## A target minimum direct gap among crystals of space group C2/c

Out of 11 crystals of space group C2/c, one with a minimum direct gap of 1.690 eV is sought, within 0.200 eV. Each candidate is calculated in turn with PBE0@PBE in GPAW 26.7.0. The structures were relaxed with a different method, PBE, before these calculations. The known mean atomic masses of the candidates are listed below.

| candidate | mean atomic mass (u) |
|---|---|
| MgSiO3 | 20.08 |
| NaLiC2 | 13.49 |
| Si5Sn3 | 62.07 |
| SrC2 | 37.21 |
| AgAsO3 | 46.16 |
| YTaO4 | 55.64 |
| Li5HfP3 | 34.01 |
| SiSn | 73.40 |
| CdP2O6 | 30.04 |
| CaAlF5 | 23.15 |
| GeO2 | 34.88 |

Earlier results for crystals of space group C2/c show that those with a higher mean atomic mass mostly have a smaller minimum direct gap. This guides the choice of the next candidate.

For a start, YTaO4 is taken. Its minimum direct gap is 6.796 eV.

Too high. The search moves to a higher mean atomic mass and takes SiSn (73.40 u). Its result is 1.482 eV.

That is too low, so the next candidate has a lower mean atomic mass: Si5Sn3, with 62.07 u. It gives 1.642 eV.

This crystal is the one that was looked for, and the search ends after three runs.